The task is to find which of 14 crystals that contain magnesium has an effective hole mass of 2.6 mₑ, within 0.1 mₑ. We shall calculate the effective hole mass with GLLB-SC in GPAW 26.7.0, taking one candidate after another. A separate method, PBEsol, was used to relax the crystal structures before these calculations were run. Here is the band gap of each candidate, as found in earlier calculations.

| candidate | structure | band gap (eV) |
|---|---|---|
| MgCd2HgSe4 | Cm | 1.5 |
| Mg3CdO4 | Cm | 3.5 |
| MgCd2AsP | P3m1 | 0.9 |
| MgZn2SeS2 | I-4m2 | 3.6 |
| MgZnTeSe | R3m | 2.9 |
| MgZnSe2 | P3m1 | 2.9 |
| MgZn5Te2S4 | P3m1 | 0.9 |
| MgZn5Se6 | P3m1 | 2.5 |
| MgHgSe2 | P-4m2 | 1.6 |
| Mg2GeSnN4 | Pc | 3.4 |
| CaMgO2 | R-3m | 8.0 |
| MgCdHgSe3 | P3m1 | 1.0 |
| MgGeN2 | Pna2_1 | 4.7 |
| Mg4H5F3 | Imm2 | 8.3 |

For crystals that contain magnesium, earlier results suggest that the effective hole mass is mostly larger where the band gap is larger. This is our guide in choosing the next candidate.

1. First, Mg3CdO4: the calculation gives 2.8 mₑ.
2. We are above the target, so we go to MgZn5Se6, whose band gap is smaller at 2.5 eV. This gives 0.4 mₑ.
3. A straight line through the last two results puts the target at a band gap of about 3.4 eV. Of the crystals left, Mg2GeSnN4 comes nearest, with 3.4 eV, and it gives 0.7 mₑ.

Here the search finishes, and it has not turned up the crystal we wanted. Based on our results and on the rule used to choose candidates, a band gap between 3.4 eV and 3.5 eV would be expected, but none of the candidates still untried has one. Of everything we computed, Mg3CdO4's value of 2.8 mₑ was the closest.